The question here is the strain along [1-100] under uniaxial stress at which PdTe2 (CdI2 type) attains a mean nearest-neighbour distance of 2.7410 Å, within 0.0007 Å, and it is answered by calculations with MACE-MPA-0 in MACE. Runs could be performed at -2, -1, 0, +1 and +2 % and at no other settings.

To begin with, a run at 0 % gives 2.7391 Å.

The value so far was too low. Since stretching a crystal usually moves its atoms apart, the next run moved to +1 %, which gave 2.7408 Å. With 2.7408 Å at +1 %, the search ends after two runs.